Worked example: the pressure at which La2PdO4 (I4/mmm) reaches a given lattice parameter a

Worked exercise: using PBE in VASP, determine the pressure for which the lattice parameter a of La2PdO4 (I4/mmm) equals 4.0628 Å to within 0.0030 Å. We are restricted to the settings 0, 2, 4, 6 and 8 GPa, since runs are possible at these and at no others.

Starting at 0 GPa, the result is 4.0873 Å. It is known that pressure usually shortens the lattice parameters. With the present result too high, that points us towards 4 GPa, and the calculation there gives 4.0571 Å. Since the target falls between the values found at 0 GPa and 4 GPa, we try 2 GPa, which sits between them, and obtain 4.0716 Å. No available setting meets the tolerance. The target, 4.0628 Å, falls between the results at the neighbouring settings 2 GPa and 4 GPa, and the nearer of them is 4 GPa, giving 4.0571 Å. Interpolating linearly between the two, we would reach the target at roughly 3.2 GPa.